Matching a wanted maximum zone-centre phonon frequency without LO shift among crystals of space group R3m

Among 15 crystals of space group R3m, one is sought whose maximum zone-centre phonon frequency without LO shift is 294.5 cm⁻¹, within 20.0 cm⁻¹. Each candidate is calculated in turn, using WC in SIESTA.

The table below lists the mean nearest-neighbour distance of each candidate. These values come from earlier calculations.

| candidate | mean nearest-neighbour distance (Å) |
|---|---|
| GaInAs2 | 2.5199 |
| Zn3Be2Se2S3 | 2.2740 |
| RbO3F | 1.8742 |
| SnTe | 3.1251 |
| GaInP2 | 2.4186 |
| NaSbSeO | 2.5657 |
| MgGeN2 | 1.8943 |
| GaCuSeO | 2.1271 |
| GaInSb2 | 2.7077 |
| Zn3Cd2Se2S3 | 2.4188 |
| Al2SbAs | 2.5271 |
| ZnAlSbSe | 2.5313 |
| InBP2 | 2.1362 |
| ZnCdTe2 | 2.6976 |
| Zn2AsI | 2.4877 |

The choice is guided by earlier results. For crystals of space group R3m, those with a larger mean nearest-neighbour distance mostly show a lower maximum zone-centre phonon frequency without LO shift.

1. First, ZnAlSbSe is calculated. The result is 344.8 cm⁻¹.
2. This is too high. So the next candidate should have a larger mean nearest-neighbour distance. It is NaSbSeO, with a mean nearest-neighbour distance of 2.5657 Å. It gives 288.9 cm⁻¹.

The value is close enough to 294.5 cm⁻¹. This crystal is therefore the answer.